For Mg2GeSnN4 (Pc) we search for the biaxial strain in the (100) plane that gives a band gap of 1.52 eV within 0.01 eV. Each run is a PBE calculation in VASP 6.6.1. Only -0.75, 0, +0.75 and +1.5 % are available as settings for a run.

At -0.75 % the result is 1.72 eV.
With the first run at an end of the range and its value too high, there is just one side left to search. Next in line is 0 %, giving 1.70 eV.
The value moved toward the target but did not reach it, so we push on to +1.5 %. The result is 1.52 eV.
That is close enough to 1.52 eV to count, so the search ends after three runs.

To keep the record complete, every run described above appears in the table below, earliest first.

| strain (%) | band gap (eV) |
|---|---|
| -0.75 | 1.72 |
| 0 | 1.70 |
| 1.5 | 1.52 |